Calculations with PBEsol in VASP are made for one candidate after another, to find which of 11 crystals of space group Amm2 has a formation energy of -2.378 eV/atom within 0.100 eV/atom.

The mean nearest-neighbour distance of every candidate is known from previous calculations and is tabulated as follows.

| candidate | mean nearest-neighbour distance (Å) |
|---|---|
| Ag3Ru3Mo2 | 2.62 |
| Na3LiCr2O8 | 1.82 |
| Mg6SnP | 2.82 |
| NbWO5 | 1.91 |
| Ga2In2SbP3 | 2.46 |
| Li2TaNbO6 | 1.90 |
| MnFe3CoNiPt2 | 2.53 |
| ScInN2 | 2.25 |
| ZnHg3S4 | 2.44 |
| InAg7Au2Sn2 | 2.88 |
| CaGeSnPb5O2 | 2.53 |

The choice is guided by earlier results for crystals of space group Amm2: in these, a larger mean nearest-neighbour distance mostly accompanies a higher formation energy. First, InAg7Au2Sn2 is calculated, giving 0.035 eV/atom. The value lies above the target. The next candidate has a smaller mean nearest-neighbour distance: NbWO5, at 1.91 Å, which gives -2.417 eV/atom. This lies within the tolerance of the target, and the crystal is the one looked for. The search ends after two runs.